### Identifying a crystal with a specified elastic constant C33 among crystals that contain indium

The aim is to find which of 16 crystals that contain indium has an elastic constant C33 of 239.23 GPa, within 9.00 GPa. The elastic constant C33 is calculated for one candidate at a time with SevenNet-0+D3(BJ) in SevenNet. From earlier calculations, the mean nearest-neighbour distance of each candidate is known. The values are given in the following table.

```
candidate           mean nearest-neighbour distance (Å)
LiInO2 (P4/nmm)                                   1.999
AlInO3 (R3m)                                      1.948
GaIn4P5 (R3m)                                     2.489
Sr2TaInO6 (P4/mmm)                                2.155
YGa2InO6 (P-3m1)                                  2.007
AlIn4P5 (R3m)                                     2.485
GaInSe2 (P-6m2)                                   2.559
Ga2In2Se3S (P3m1)                                 2.536
AlGaIn2S6 (P-6m2)                                 2.431
Al2GaInSe6 (R3)                                   2.535
Ga6In2Se5S3 (P3m1)                                2.469
Al2GaIn4P7 (R3m)                                  2.431
AlGa3In2N6 (P3m1)                                 1.964
GaInS2 (P6_3mc)                                   2.440
In3As2P (I-4m2)                                   2.596
In2BiAs (P-4m2)                                   2.738
```

Earlier results for crystals that contain indium show that those with a larger mean nearest-neighbour distance mostly have a lower elastic constant C33. This was used to guide the choice. Starting with GaInSe2, the calculated elastic constant C33 is 43.47 GPa. The value is under the target. Next is YGa2InO6, whose mean nearest-neighbour distance is smaller, at 2.007 Å. The result is 238.02 GPa. The result matches the target of 239.23 GPa, so this is the crystal sought. The search took two runs.